# Choosing the share of Si replaced by Ge for a target lattice parameter a in TiSi (Pnma)

For TiSi (Pnma), we search for the share of Si replaced by Ge that gives a lattice parameter a of 6.5480 Å, with a tolerance of 0.0020 Å. The calculations use PBE in VASP. Runs can only be done at the following settings: 0, 6.25, 12.5 and 25 %.

We start at 0 % and get 6.5321 Å. The first run, at the outermost setting, gave a value that is too low. With that, the search can only move in one direction. Next comes 12.5 %, with a result of 6.5556 Å.

Fitting a straight line to the last two points gives about 8.5 %. The closest setting we can use is 6.25 %, with a result of 6.5494 Å. That falls within the tolerance, so the search is finished.